I sought the strain along [1-100] under uniaxial stress at which the volume per atom of CrMoN2 (P-3m1) comes to 8.971 Å³ with a tolerance of 0.005 Å³, running PBEsol calculations in VASP at several settings. Calculations are available only at the following settings: 0, +0.75, +1.5 and +2.25 %.

I started the search at 0 %, where the value comes out as 8.867 Å³. The search has so far produced a value that is too low. As stretching a crystal usually gives it more volume, the setting to try next is +0.75 %. Its result is 8.903 Å³. From the last two runs, a linear estimate puts the target at roughly +2.17 %. At +2.25 %, the nearest available setting, the result is 8.974 Å³. That is close enough to 8.971 Å³, and the search is complete.